Finding the biaxial strain in the (100) plane that gives ZrTiO4 (Cmmm) a target minimum direct gap

The aim is to find the biaxial strain in the (100) plane at which ZrTiO4 (Cmmm) has a minimum direct gap of 2.28 eV, to within 0.01 eV. Calculations use optB88-vdW in SIESTA 5.4.2. Runs are possible only at -2.4, -1.6, -0.8 and 0 %.

The first run, at −0.8 %, gives 2.19 eV. This is too low. One run does not show which way to go, so a second run is made at −1.6 %. It gives 2.23 eV. Drawing a straight line through the last two results gives about −2.60 %. At −2.4 %, the nearest setting, the result is 2.28 eV. This is within the tolerance, so the search ends.